The shear modulus of ThCoSn (P-62m) as a function of share of Sn replaced by Pb

The aim was to find the share of Sn replaced by Pb at which ThCoSn (P-62m) has a shear modulus of 48.40 GPa, to within 0.50 GPa, using PET-OMat-S calculations in UPET. The available runs are restricted to 0, 33.3, 66.7 and 100 %, and intermediate settings were not computed.

The search began at 33.3 %, where the value is 45.36 GPa. As the result is too low and the direction is not yet known, a second run at 66.7 % followed, giving 41.66 GPa. A straight line through the last two runs reaches the target at about 6 %. The nearest available setting is 0 %, which gives 48.32 GPa. With this the target of 48.40 GPa is met within the tolerance, and the search is complete.